# Search over biaxial strain in the (100) plane for a target strain normal to the plane of Ga3AlAs4 (Pmm2)

For Ga3AlAs4 (Pmm2), the question was at which biaxial strain in the (100) plane its strain normal to the plane would equal 1.32 %, within 0.10 %. It was answered with PBEsol calculations run in GPAW. Runs were possible only at -2, -1, +1 and +2 %.

At +1 %, the first result was -0.57 %. At this point the result was too low. It is known that a crystal that is stretched in a plane usually gets thinner across it, so the search moved to -2 %. This gave 1.32 %. That value was close enough to 1.32 %, and the search stopped there, having taken two runs.